Adjusting biaxial strain in the (001) plane to set the band gap of AlInAsP (Pmm2)

The aim was a band gap of 0.920 eV for AlInAsP (Pmm2), with a tolerance of 0.007 eV, reached by varying the biaxial strain in the (001) plane. All runs were done in VASP at the PBE level. Runs were available for -3, -1.5, 0, +1.5 and +3 %, and only for these.

A first run was made at +1.5 %. It gave 0.845 eV.

Since the result was too low and a single run gave no direction, a second run followed at -1.5 %. The result was 0.915 eV.

The result lay within the tolerance of the target, so no further runs were made.